# Locating a crystal with a given band gap among crystals that contain magnesium

The search is among 11 crystals that contain magnesium. The target is a band gap of 2.31 eV, within 0.10 eV. Calculations are made singly, with revPBE+D3 in SIESTA. The formation energy of each candidate is known from earlier calculations. The values are listed below.

| candidate | structure | formation energy (eV/atom) |
|---|---|---|
| MgHg2Te2Se | P3m1 | -0.39 |
| MgHgI4 | P2_1/m | -1.01 |
| MgSiO3 | R32 | -2.63 |
| MgZn2Te2Se | P3m1 | -0.56 |
| Mg6ZnCdS8 | Cmmm | -1.42 |
| MgCd2Te2Se | P3m1 | -0.59 |
| Mg6Te2SeS3 | P31m | -1.28 |
| MgCdI4 | P2_1/m | -1.14 |
| Mg3Cd4HgSe8 | Pm | -0.81 |
| MgZnSi2O6 | R3 | -2.36 |
| Mg6ZnCdO8 | Cmmm | -2.33 |

It has been found for crystals that contain magnesium that, where the formation energy is higher, the band gap is mostly smaller. This guides the search.

The first choice is Mg3Cd4HgSe8, with a result of 1.21 eV.

The value is too low. The next candidate, Mg6Te2SeS3, has a lower formation energy (-1.28 eV/atom). For it, 2.29 eV is obtained.

This crystal meets the requirement. The search is finished after two runs.